**Which of the crystals that contain arsenic has the wanted elastic constant C33**

r2SCAN calculations in VASP 6.6.1 are used to find, among 12 crystals that contain arsenic, one with an elastic constant C33 of 46.27 GPa. A result within 5.00 GPa counts as a match. Candidates are calculated one by one.

Below is the mean nearest-neighbour distance for every candidate. These values were calculated earlier.

```
candidate           mean nearest-neighbour distance (Å)
AlGa4As5 (I-4)                                     2.45
Ga2InAs3 (P3m1)                                    2.48
AlGa2As3 (P3m1)                                    2.45
In3AsP2 (I-4m2)                                    2.58
Al4SbAs2P (P-42m)                                  2.45
InBAsN (P3m1)                                      1.85
Al3BiSbAs (P3m1)                                   2.59
Ga5BAs6 (P3m1)                                     2.35
Al3As2N (I-4m2)                                    2.21
RbMg4As2P (P4/mmm)                                 2.76
Al2InSbAs2 (P3m1)                                  2.55
CsMg4As2P (P4/mmm)                                 2.78
```

The choice is guided by earlier results for crystals that contain arsenic. In these, a larger mean nearest-neighbour distance mostly comes with a lower elastic constant C33.

In3AsP2 is calculated first. It gives 93.14 GPa. This is too high. A crystal with a larger mean nearest-neighbour distance is next: RbMg4As2P, with 2.76 Å. It gives 45.20 GPa. That is close enough to 46.27 GPa. This crystal is the one looked for.